Crystals of space group P-6m2 screened for a target density

The aim is to identify, among 12 crystals of space group P-6m2, one with a density of 11.50 g/cm³ (within 0.40 g/cm³), calculating candidates one after another with r2SCAN in the unnamed code. Already available for all candidates is the mean atomic mass, as listed here.

```
candidate  mean atomic mass (u)
KCaLuH6                    28.9
Ag2AuSn                   132.9
Sc5GaN6                    31.5
W2MoN3                     84.3
In2CdSiO6                  46.6
Ta3W2N5                    98.1
Ta2VN3                     75.8
TaNb7N8                    59.0
SiC                        20.0
Eu3BiP                    139.2
LaZnAl                     77.1
ScCdSi                     61.8
```

In earlier results for crystals of space group P-6m2, a higher mean atomic mass usually came with a higher density. Candidates were selected with this in mind. For LaZnAl, the first candidate, the result is 5.34 g/cm³. Since the value is below the target, the next choice is Ag2AuSn, whose mean atomic mass is higher at 132.9 u. The result is 11.32 g/cm³. Because this result lies within the tolerance, this crystal is the one sought, identified after two runs.